A transverse speed of sound of 3.354 km/s, within 0.200 km/s, is the target for a search among 14 crystals of space group R-3m. The calculations use PBEsol in the unnamed plane-wave code, one candidate after another. The table gives the mean nearest-neighbour distance of the candidates, known from earlier calculations.

```
candidate	mean nearest-neighbour distance (Å)
WB3	1.87
Zr3NbC2N2	2.26
Sc2GaIn2N5	2.24
SrSi2	2.70
Ca3La3Cd2	3.49
Rb4PdPt	3.37
CuAgSn	2.58
Nb2Fe3Mo	2.52
ZrTaSi2	2.59
Ca3La3Pb2	3.49
K4PdPt	3.25
ZrSi5N8	1.84
ScZrN2	2.25
Re2W3	2.68
```

Among crystals of space group R-3m, a larger mean nearest-neighbour distance has mostly gone with a lower transverse speed of sound in earlier results, and the search uses this as a guide. For the first candidate, WB3, the transverse speed of sound comes out as 4.997 km/s. To lower the result, a crystal with a larger mean nearest-neighbour distance is taken: Nb2Fe3Mo (2.52 Å). Its result is 3.349 km/s. Its result meets the target of 3.354 km/s within the tolerance, and the search among the crystals ends.